Calculations at the PET-OMat-S+D3(BJ) level in UPET 0.3.1 were used to locate the pressure at which MgO (rock salt) attains a lattice parameter a of 4.152 Å, to within 0.004 Å. Runs can be carried out only at 0, 3, 6 and 9 GPa, with no intermediate settings.

At 0 GPa, the initial run returns 4.211 Å.

It is known that pressure usually shortens the lattice parameters. As the value reached so far is too high, the search moves to the side this points to, where 3 GPa gives 4.185 Å.

The linear estimate based on the last two runs is about 6.8 GPa, and the closest setting that can be used, 6 GPa, gives 4.160 Å.

This moves toward the target without reaching it, and the next run, further on at 9 GPa, yields 4.139 Å.

Neither 6 GPa nor 9 GPa, which are adjacent among the available settings, brings the result within the tolerance, even though the target of 4.152 Å lies between their results. The closest is 6 GPa, with 4.160 Å. On a straight line between the two results, the target would be reached at about 7.1 GPa.